# Searching crystals of space group P4/nmm that contain fluorine for a chosen band gap on the k-point mesh

Which of 11 crystals of space group P4/nmm that contain fluorine has a band gap on the k-point mesh of 1.25 eV, within 0.09 eV? We calculate the band gap on the k-point mesh with r2SCAN in VASP 6.6.1, one candidate at a time. Before these calculations, we relax the crystal structures with PBE+U. A gap below 0.1 eV counts as zero. For each candidate, the table gives the known mean atomic mass.

\begin{tabular}{lr}
\hline
candidate & mean atomic mass (u) \\
\hline
Ba2MnO3F & 56.7 \\
Li2NiOF2 & 21.1 \\
CsRbMn2F8 & 40.0 \\
CsKCo2F8 & 36.8 \\
MnPb2O3F & 76.6 \\
Ba2NiO3F & 57.2 \\
LiNiOF & 25.2 \\
CsRbCo2F8 & 40.7 \\
CsRbFe2F8 & 40.2 \\
Ba2VO3F & 56.1 \\
LiNi2O2F & 29.2 \\
\hline
\end{tabular}

Among crystals of space group P4/nmm that contain fluorine, a higher mean atomic mass mostly goes with a smaller band gap on the k-point mesh, according to earlier results. This guides our next pick.

The first candidate is MnPb2O3F. It gives 0.00 eV. We need a higher value, so we choose Ba2VO3F, with a lower mean atomic mass of 56.1 u. Its result is 0.00 eV. Too low. A lower mean atomic mass should help, so we try CsKCo2F8 (36.8 u) and get 1.28 eV. With this crystal the search is complete after three runs, since it is the one we are looking for.